SiGe3Pb2 (Cm): setting the mean nearest-neighbour distance by changing the strain along [001] under uniaxial stress

At which strain along [001] under uniaxial stress does the mean nearest-neighbour distance of SiGe3Pb2 (Cm) reach 2.5326 Å, within 0.0007 Å? Calculations with PBEsol in GPAW answer this. Only the values 0, +1.2, +2.4 and +3.6 % can be sampled in the calculations.

The starting point is 0 %. It gives 2.5245 Å. The last value was too low. It is known that stretching a crystal usually moves its atoms apart. This points to +1.2 % as the next setting. The run gave 2.5274 Å. The last two runs, joined by a straight line, point to about +3.4 %. At +3.6 %, the nearest available setting, the result is 2.5341 Å. Since the target falls between the values at +1.2 % and +3.6 %, the next run is at +2.4 %. It gives 2.5305 Å. The search stops here with no result within the tolerance. The neighbouring settings +2.4 % and +3.6 % bracket the target of 2.5326 Å. The closer one is +3.6 %, at 2.5341 Å. A linear estimate between them puts the target at about +3.1 %.